## Cr2CdS4 (spinel): share of Cr replaced by Al required for a given band gap

Objective: a band gap of 0.96 eV ± 0.06 eV for Cr2CdS4 (spinel), reached by adjusting the share of Cr replaced by Al. Method: PBE, run in VASP 6.6.1. No settings other than 0, 25, 50, 75 and 100 % can be run.

The initial calculation is made at 50 % and returns 1.07 eV. Above target. A run at 100 % is added to determine the direction and returns 2.45 eV. Since the last step increased the deviation, the search switches to 0 %, which yields 0.51 eV. By a linear estimate the target lies at about 23 %. The nearest setting, 25 %, is run next and gives 0.78 eV. Neither 25 % nor 50 % gives a result within tolerance, although the target of 0.96 eV lies between them and no setting exists in between. The better of the two is 50 %, at 1.07 eV. A linear estimate places the target at approximately 41 %.

The following table records each of the runs above in the sequence in which they were made.

\begin{tabular}{lr}
\hline
share replaced (\%) & band gap (eV) \\
\hline
50 & 1.07 \\
100 & 2.45 \\
0 & 0.51 \\
25 & 0.78 \\
\hline
\end{tabular}